The question is which of 13 crystals that contain germanium has a volume per atom of 17.299 Å³, within 0.700 Å³. I calculated the volume per atom for one candidate at a time, with PBE in VASP 6.6.1. The mean atomic mass is already known for each candidate. Here it is:

\begin{tabular}{lrr}
\hline
candidate & structure & mean atomic mass (u) \\
\hline
SiGe2Sn & Pm & 73.01 \\
CoNi2PtSi2Ge2 & Pm & 71.60 \\
Ti4Ni4PtSi2Ge & Pm & 62.51 \\
Ni3IrSi3Ge & Pm & 65.65 \\
CaNi2Ge2 & I4/mmm & 60.54 \\
Fe3Rh2Ge & Fd-3m & 74.33 \\
SiGe2Pb3 & P3m1 & 132.49 \\
V6Ni16Si6Ge & Fm-3m & 51.24 \\
HfGeTe4 & Cmc2\_1 & 126.92 \\
Sm2Fe3Ge5 & Ibam & 83.14 \\
SiGeSn2 & Imm2 & 84.53 \\
SiGe7 & P3m1 & 67.06 \\
SrNi2AuGe & P4/nmm & 94.92 \\
\hline
\end{tabular}

Among crystals that contain germanium, a higher mean atomic mass mostly goes with a larger volume per atom. That is what earlier results show. It guided my choice here. The search began with SiGe2Sn. That gives 25.600 Å³. The result is above the target. I moved to a crystal with a lower mean atomic mass, CaNi2Ge2 with 60.54 u. It comes out at 16.877 Å³. This is the one. The search among the crystals stops here.